At what share of Ga replaced by Al does the mean nearest-neighbour distance of Ga2InN3 (Cm) reach 1.9439 Å, within 0.0020 Å? Calculations with PBEsol+D3(BJ) in SIESTA 5.4.2 were used to find out. Bear in mind that we can only look at 0, 25, 50, 75 and 100 %, since those are the settings for which runs can be done here.

The first run, at 25 %, gives 1.9595 Å.

That is too high, and one run alone does not show which way to move, so a second run was made at 50 %. It gives 1.9426 Å.

This is within the tolerance of the target, so the search stops here after two runs.